For ZrHfS4 (P-3m1), the biaxial strain in the (0001) plane is sought that brings the density to 4.935 g/cm³, within 0.010 g/cm³, using SevenNet-l3i5+D3(BJ) calculations in SevenNet 0.13.0. Only the settings 0, +1.5, +3 and +4.5 % can be computed.

A first calculation at 0 % returns 5.041 g/cm³. The current value is too high, and stretching a crystal usually lowers its density. This points to +3 % as the next setting. It gives 4.839 g/cm³.

By a linear estimate the target lies at about +1.6 %. The run at +1.5 %, the nearest setting, gives 4.936 g/cm³. This matches the target within the tolerance. The search ends here, after three runs.